### MgGeN2 (Pna2_1): finding the thickness of a film with (010) faces that gives the wanted mean nearest-neighbour distance

The task: find the thickness of a film with (010) faces at which MgGeN2 (Pna2_1) has a mean nearest-neighbour distance of 1.872 Å, within 0.002 Å. We use PBE in VASP for each run. The calculations can be done at 6.7, 10, 13.3 and 16.6 Å. No other settings are available.

The first try is at 13.3 Å, and it gives 1.902 Å.

Too high. We do not yet know which way the setting should move. A second run at 10 Å gives 1.892 Å.

Right direction, not far enough. We continue to 6.7 Å and get 1.872 Å.

This is close enough to the target of 1.872 Å, and we stop after three runs.